Finding the pressure that gives Al4Cu11Ag (P-4m2) a chosen mean nearest-neighbour distance

For Al4Cu11Ag (P-4m2), I searched for the pressure that gives a mean nearest-neighbour distance of 2.5881 Å within 0.0030 Å, using calculations with PBE in GPAW. The settings available to me were 0, 3, 6 and 9 GPa, and no others.

For a starting point I chose 0 GPa. This gave 2.6089 Å. The value so far was too high. Since pressure usually brings the atoms closer together, I moved to 3 GPa, which gave 2.5900 Å. So the answer is 3 GPa, where the value is 2.5900 Å. This took two runs.